Goal for Ga2PN (P-4m2): find the pressure at which its density reaches 4.962 g/cm³, within 0.020 g/cm³. We calculate this with PBE in VASP. The available settings are limited to 0, 2, 4 and 8 GPa, and the answer must be sought among these.

Starting point 0 GPa, result 4.794 g/cm³. With the value too low and knowing that pressure raises the density, we step over to 2 GPa. That run gives 4.881 g/cm³. Going by a linear estimate, about 3.9 GPa. The nearest setting is 4 GPa, giving 4.964 g/cm³. That matches 4.962 g/cm³ within the tolerance. Search finished.